What biaxial strain in the (0001) plane puts the mean nearest-neighbour distance of CdS (wurtzite) at 2.5594 Å? Within 0.0010 Å is good enough. We try settings one by one with PBE in VASP. The choices are -0.75, 0, +0.75 and +1.5 %. Those are the only settings we can run.

At 0 %, the result is 2.5676 Å. That's our starting point.

The last value was too high. We know stretching a crystal usually moves its atoms apart. That tells us the side to search. -0.75 % is next, and it gives 2.5594 Å.

That is close enough to 2.5594 Å. The search is done after two runs.